Screening films that contain indium for a target minimum direct gap

The aim of this numerical experiment is to find, among 11 films that contain indium, one whose minimum direct gap is 1.680 eV within 0.040 eV. The minimum direct gap is calculated with LDA in GPAW 26.7.0, one candidate at a time. Values of the mean nearest-neighbour distance from earlier calculations are available for all candidates and are listed below.

```
candidate	crystal structure	film	mean nearest-neighbour distance (Å)
In2S3(0001)	R-3c	11.6 Å	2.5347
InAgAsI(11-20)	R3m	6.5 Å	2.5902
AlInSbN(11-20)	R3m	3.8 Å	2.0547
ScIn3Te4(100)	I-42m	12.4 Å	2.9189
InAs(11-20)	wurtzite	4.3 Å	2.5514
AlIn2SbAs2(100)	Imm2	8.5 Å	2.5471
In3SbAsP(100)	Imm2	8.6 Å	2.5834
AlInAsP(11-20)	R3m	8.1 Å	2.4091
Ga2InAs3(010)	Imm2	18.3 Å	2.4564
Al2In2As3P(010)	Cm	10.2 Å	2.4353
InTlTe2(101)	I4/mcm	5.4 Å	2.8674
```

In earlier results for films that contain indium, those with a larger mean nearest-neighbour distance have mostly shown a smaller minimum direct gap, and the selection of candidates relies on this.

The calculation for InTlTe2(101), the first candidate, yields 0.854 eV. This is too low, so the next candidate should have a smaller mean nearest-neighbour distance. We choose Al2In2As3P(010), whose mean nearest-neighbour distance is 2.4353 Å, and obtain 1.125 eV. The result is below the target, so we continue with AlInSbN(11-20), a candidate with a smaller mean nearest-neighbour distance (2.0547 Å), and obtain 1.675 eV. After three runs, AlInSbN(11-20) is found to meet the target of 1.680 eV, with a value of 1.675 eV.